# Which of the crystals of space group Pm comes closest to a target minimum direct gap?

Problem: among 10 crystals of space group Pm, find one with a minimum direct gap within 0.10 eV of 3.32 eV. Method: LAK, in VASP 6.6.1, calculating one candidate after another. The structures were not relaxed with the same method: that step was done earlier with r2SCAN.

To guide the search, we use the mean atomic mass of each candidate, which is already available:

```
candidate	mean atomic mass (u)
ScGe4Bi3Te10	124
Al7GaP8	32
ZnAl2SnN4	37
In6As5P	91
Nb2VPO10	31
ZnAl2GeN4	31
Cd4Te2SeS	102
Mg3Zn5Te8	89
HfZnAl2N4	44
ZnAl2SiN4	25
```

For crystals of space group Pm, earlier results suggest that the minimum direct gap tends to be smaller when the mean atomic mass is higher. We let this guide the search. The first candidate is Cd4Te2SeS, and its minimum direct gap comes out as 0.75 eV. Since the value is too low, we look for a lower mean atomic mass. Nb2VPO10, at 31 u, gives 1.40 eV. Too low. We therefore choose ZnAl2SiN4, whose mean atomic mass is lower (25 u), and find 3.37 eV. Since this crystal meets the target, the search is finished after three runs.